## Search among crystals that contain rhodium for a specified bulk modulus

This memo reports a search among 10 crystals that contain rhodium for one with a bulk modulus of 178.84 GPa, to within 5.00 GPa. Candidates are calculated one after another with HSE06 using the unnamed plane-wave code. For each candidate, the formation energy is already known from earlier calculations:

```
candidate   structure  formation energy (eV/atom)
VRh3       Cu3Au type                      -0.502
Nb3V3CoRh          R3                      -0.141
Al3Rh        P6_3/mmc                      -0.803
Al4Ni3Rh       P4/mmm                      -0.852
V6CoRh           Pm-3                      -0.245
MnCoRhGe        F-43m                      -0.571
Ta6RhIr          Pm-3                      -0.522
NbNi2Rh        P4/mmm                      -0.390
Rh7Sn           Fm-3m                      -0.196
RhIrW6           Pm-3                       0.060
```

Guided by earlier results for crystals that contain rhodium, where a higher formation energy mostly came with a higher bulk modulus, the search picks candidates accordingly. A first calculation for Rh7Sn returns 260.85 GPa. The value is above target. A lower formation energy should help, so Ta6RhIr (formation energy -0.522 eV/atom) was run next and gives 253.50 GPa. Too high. Moving to a lower formation energy, the next candidate is Al4Ni3Rh (-0.852 eV/atom), which gives 181.49 GPa. Target of 178.84 GPa met. This crystal is the one the search was after.